**Matching a desired band gap among films with (001) faces that contain oxygen**

This search aims to find which of 11 films with (001) faces that contain oxygen reaches a band gap of 2.399 eV, to within 0.100 eV. The calculations use LDA in CP2K 2026.2, one crystal after another.

What earlier calculations tell us about the mean nearest-neighbour distance of the candidates is summarised in this table.

| candidate | crystal structure | film | mean nearest-neighbour distance (Å) |
|---|---|---|---|
| VO2(001) | rutile | 4.2 Å | 1.7894 |
| TiO2(001) | Pbcn | 4.9 Å | 1.7919 |
| Mg2ZnO3(001) | – | 9 Å, Mg at the surface | 2.0282 |
| SnO2(001) | Pbcn | 5.2 Å | 1.9782 |
| Zr3Si3Se4O8(001) | – | 8 Å, Se at the surface | 1.8648 |
| CaMoO4(001) | I4_1/a | 11.3 Å | 1.8724 |
| ZrSiO4(001) | – | 8 Å, O at the surface | 1.7272 |
| MgZnCuO3(001) | – | 9 Å, Cu at the surface | 2.0140 |
| BiPO4(001) | Cmcm | 10.8 Å | 1.6663 |
| Ti2SO3(001) | – | 9 Å, S at the surface | 1.8862 |
| GeO2(001) | rutile | 5.8 Å | 1.7716 |

For films with (001) faces that contain oxygen, previous calculations show that those with a larger mean nearest-neighbour distance usually have a smaller band gap, and the search makes use of this trend.

First in line is Zr3Si3Se4O8(001), with a calculated band gap of 0.333 eV.

Since the value is below the target, the search moves to a crystal with a smaller mean nearest-neighbour distance, namely BiPO4(001) (1.6663 Å), which gives 3.631 eV.

A linear estimate places the target at a mean nearest-neighbour distance of around 1.7405 Å, so the next candidate is ZrSiO4(001), whose mean nearest-neighbour distance is 1.7272 Å. It gives 4.008 eV.

The result for ZrSiO4(001) moved away from the target, against the rule of thumb, so the mean nearest-neighbour distance is evidently not all that counts. The search goes on. Since the value is above the target, the search moves to a crystal with a larger mean nearest-neighbour distance, namely TiO2(001) (1.7919 Å), which gives 2.423 eV.

That falls inside the tolerance, so this is the crystal the search set out to find.